The question here is at which biaxial strain in the (100) plane the volume per atom of HfTi3O8 (P2/m) reaches 10.52 Å³, within 0.01 Å³, and we answer it with LDA calculations in VASP 6.6.1. What we have to work with is a fixed set of settings, namely -1.5, -1, -0.5 and 0 %.

Beginning at 0 %, the result is 10.59 Å³.

What we have so far is too high. Physics helps here: stretching a crystal usually gives it more volume. Following that, the next setting is −1 %, and it gives 10.52 Å³.

That result is within the tolerance, and the search ends.